## Finding the strain along [001] under uniaxial stress at which CdSe (zinc blende) reaches a set mean nearest-neighbour distance

This search looks for the strain along [001] under uniaxial stress that gives CdSe (zinc blende) a mean nearest-neighbour distance of 2.6756 Å, within 0.0005 Å. All runs use PBE in GPAW. The choice is limited to -3, -1.5, 0, +1.5 and +3 %. Runs at other settings are not possible.

At +3 %, the first calculation gives 2.6836 Å. Current value: too high. Since stretching a crystal usually moves its atoms apart, the search moves toward +1.5 %. The run at +1.5 % gives 2.6805 Å.

A straight line through the last two runs reaches the target at about -0.9 %. The nearest available setting is -1.5 %. It gives 2.6756 Å. This is within the tolerance. The search ends here.